At which strain along [110] under uniaxial stress does the mean nearest-neighbour distance of ZrO2 (P4_2/nmc) come to 2.0768 Å? The answer is found by calculations with PBEsol in VASP 6.6.1. A deviation of up to 0.0005 Å is accepted. Runs are possible only at the following settings: 0, +1.2, +2.4 and +3.6 %.

Run one uses +3.6 %. It yields 2.0872 Å.

The value so far is too high. Since stretching a crystal usually moves its atoms apart, the next setting is taken from the side this points to. That setting is +1.2 %. It gives 2.0807 Å.

A straight line through the last two runs reaches the target at about -0.2 %. The nearest available setting is 0 %. The run at 0 % gives 2.0768 Å.

This value lies within the tolerance. The search is complete after three runs.